The volume per atom of NiIBr (R3m) should come to 26.430 Å³, within 0.080 Å³. I search over the biaxial strain in the (0001) plane, with rev-vdW-DF2 in VASP. The available settings are 0, +1.5, +3 and +4.5 %, and nothing in between.

I start at 0 %. It gives 25.453 Å³. I need to correct a value that is too low. Given that stretching a crystal usually gives it more volume, the setting to try is +1.5 %. It yields 25.969 Å³.

The last two points, joined by a straight line, put the target near +2.8 %. Closest available: +3 %. It gives 26.483 Å³. This result is within the tolerance, so no further runs are needed.